Question: at which share of Ga replaced by Al does the volume per atom of LiGaO2 (Pna2_1) reach 10.62 Å³, within 0.04 Å³? Calculations with SevenNet-l3i5 in SevenNet answer it. The accessible settings are limited to 0, 25, 50, 75 and 100 %.

The first run, at 0 %, gives 11.24 Å³. An extreme setting was tried first, and its value is too high. The search therefore moves to the remaining side, starting with 25 %, which yields 11.04 Å³. The last two runs give a linear estimate of about 77 %. At 75 %, the nearest available setting, the result is 10.64 Å³. That is within the tolerance. The search stops here, after three runs.